Strain along [001] under uniaxial stress needed for a given transverse strain in SiO2 (rutile)

Goal: find the strain along [001] under uniaxial stress at which the transverse strain of SiO2 (rutile) reaches 0.7 %, within 0.1 %. Calculations with PBE in Quantum ESPRESSO 7.5. Only -3, -1.5, +1.5 and +3 % are open for calculation.

First run at -3 % gives 1.0 %. Current result: too high. Because a crystal that is stretched in one direction usually shrinks across it, +1.5 % is the setting to try next. The run gives -0.5 %.

The last two runs put the target at about -2.1 % on a straight line. The closest setting, -1.5 %, gives 0.5 %. -3 % and -1.5 % are adjacent settings whose results enclose 0.7 %. Neither is within tolerance, so the search stops without a match. -1.5 % is nearer, at 0.5 %. By linear interpolation the target would be reached at about -2.1 %.